# The change in volume per atom of LaCo5 (P6/mmm) as a function of pressure

Using PBEsol in the unnamed plane-wave code, we look for the pressure at which LaCo5 (P6/mmm) reaches a change in volume per atom of -6.79 %, allowing a deviation of 0.20 %. We cannot choose the setting freely, because runs are possible only at 3, 6, 9 and 12 GPa.

The first run, at 6 GPa, gives -3.66 %. This value lies above the target. One run alone does not tell us in which direction to go, so we try 9 GPa next and obtain -5.26 %. A straight line through the last two runs reaches the target at about 11.9 GPa. The nearest setting available is 12 GPa, which gives -6.73 %. This is within the tolerance of the target, so the search ends here.

Each run mentioned above appears in the table that follows, in the sequence in which it was carried out.

\begin{tabular}{lr}
\hline
pressure (GPa) & change in volume (\%) \\
\hline
6 & -3.66 \\
9 & -5.26 \\
12 & -6.73 \\
\hline
\end{tabular}